This experiment determines, with LAK in VASP, the strain along [1-100] under uniaxial stress at which Al2InP3 (P3m1) has a volume per atom within 0.02 Å³ of 22.87 Å³. Calculations can be carried out at the following settings only: -1, 0, +1 and +2 %.

The first run is made at 0 % and gives 22.64 Å³. The current result is too low. It is known that stretching a crystal usually gives it more volume, so the search moves to +2 %, where the value is 22.88 Å³. This meets the target of 22.87 Å³ within the tolerance, and the search stops here.